Target: an electron affinity of 3.56 eV, within 0.10 eV, among 12 single layers. Calculations are r2SCAN in GPAW 26.7.0, one candidate per run. The structures are not relaxed at this level. I took them from a PBEsol relaxation done beforehand. Listing the band gap of each candidate, taken from calculations done before:

| candidate | band gap (eV) |
|---|---|
| GeSn3O4 | 3.18 |
| AlGaPBr | 0.68 |
| NaAlI4 | 2.17 |
| TiSnS4 | 0.24 |
| AlGaP2S6 | 1.70 |
| ZrTiSe2S2 | 0.20 |
| GaSe | 2.70 |
| ZnCdCl4 | 4.90 |
| SnO | 3.42 |
| Hf2Sn2Se5S3 | 1.16 |
| CrCl3 | 2.64 |
| CaCdCl4 | 4.88 |

I go by a trend among single layers: a larger band gap usually comes with a smaller electron affinity.

Starting with SnO, I get an electron affinity of 2.37 eV.

The result is below the target, so I picked AlGaP2S6, with a smaller band gap of 1.70 eV. Result: 3.56 eV.

This is within tolerance, so the search ends here after two runs.